## Finding the biaxial strain in its plane that gives Ge2P2Te (single layer) the work function we want

We run GPAW with r2SCAN+D3(BJ) on Ge2P2Te (single layer) and change the biaxial strain in its plane until the work function lands on 5.031 eV, within 0.005 eV. The runs are limited to -2.4, -1.2, 0 and +2.4 %, and nothing in between.

Our first try is at 0 %, and it comes out at 5.056 eV.
That is too high, and one run doesn't tell us which way to go, so we try +2.4 % next, which gives 5.107 eV.
The linear estimate from the last two runs puts the target at about −1.2 %. So we go to −1.2 %, the nearest setting we have, which gives 5.028 eV.
With 5.028 eV at −1.2 %, we meet the target of 5.031 eV and stop.